At which share of Ba replaced by Sr does the mean nearest-neighbour distance of Ba3Zr2SnO9 (Cmmm) reach 2.2281 Å, within 0.0020 Å? Calculations with r2SCAN in the unnamed plane-wave code can answer this. Runs were possible at a fixed set of settings only. These were 0, 33.3, 66.7 and 100 %.

At 0 %, the calculation gives 2.2511 Å. The search began at an extreme setting. The result came out too high. Only settings on one side can bring it down, so 33.3 % is next. The new value is 2.2336 Å. Right direction, too small a step. At 66.7 %, further on, the result is 2.2268 Å. This is close enough to the target of 2.2281 Å. The search stops after three runs. Between the runs, interpolation places the exact target of 2.2281 Å at around 60.3 %.